**Finding the biaxial strain in the (100) plane at which AlCo2Pt (Pmmm) reaches a target mean nearest-neighbour distance**

Which biaxial strain in the (100) plane gives AlCo2Pt (Pmmm) a mean nearest-neighbour distance of 2.4854 Å? We accept results within 0.0040 Å. The calculations use VASP with PBEsol. We can only run the calculation at -1.6, -0.8, 0, +0.8 and +1.6 %. No other settings are available.

The first setting is 0 %. It gives 2.5059 Å. With the value too high, and knowing that stretching a crystal usually moves its atoms apart, we choose -0.8 %. This run gives 2.4877 Å. The value matches 2.4854 Å within the tolerance, and no further run is needed.